### Adjusting the volume per atom of ScAs (rock salt) by varying the pressure

The question here is which pressure gives ScAs (rock salt) a volume per atom of 19.69 Å³, to within 0.07 Å³. Calculations with r2SCAN, run in the unnamed code, are used to answer it. We can perform runs at 0, 2, 4 and 8 GPa, but at no other settings.

We begin at 2 GPa, which yields 20.09 Å³.

The present result is too high, and pressure lowers the volume per atom. This points to 4 GPa as the next setting. There the value comes out at 19.71 Å³.

The result lies close enough to the target of 19.69 Å³, and the search stops after two runs.